The aim is to find the share of O replaced by F at which Ba2PbO4 (I4/mmm) has a lattice parameter c of 13.4779 Å, to within 0.0400 Å. I use MACE-MPA-0 in MACE. I can run calculations only at the following settings: 0, 5, 12.5 and 25 %.

Starting at 12.5 %, I get 13.7516 Å. The value is above the target. To find the direction, I run a second point at 25 %, which gives 14.1007 Å. A straight line through the last two runs reaches the target at about 2.7 %. The nearest available setting is 5 %, which gives 13.5016 Å. This result lies within the tolerance of the target, and I stop after three runs.

Below are the runs described above, listed from first to last.

| share replaced (%) | c (Å) |
|---|---|
| 12.5 | 13.7516 |
| 25 | 14.1007 |
| 5 | 13.5016 |